The aim here is to find the thickness of a film with (110) faces at which Ti2Zn (I4/mmm) attains a mean nearest-neighbour distance of 2.7225 Å, to within 0.0020 Å. The answer comes from calculations with PBE, run in VASP. Calculations are available only at the following settings: 4.3, 6.4, 8.5 and 10.6 Å.

Starting at 4.3 Å gives a value of 2.6630 Å.

The search began at the very edge of the available settings, and that first result fell short. The next step was therefore 6.4 Å, and it produced 2.6989 Å.

The last step went the right way but not far enough, so the next run is at 8.5 Å, further on. It gives 2.7186 Å.

Direction correct, distance too short: the next run goes on to 10.6 Å and gives 2.7233 Å.

That is within the tolerance. The answer is 10.6 Å, where the calculation gives 2.7233 Å.

The runs described above are gathered here in a single table, arranged in the order of their execution.

```
thickness (Å)  mean nearest-neighbour distance (Å)
4.3                                         2.6630
6.4                                         2.6989
8.5                                         2.7186
10.6                                        2.7233
```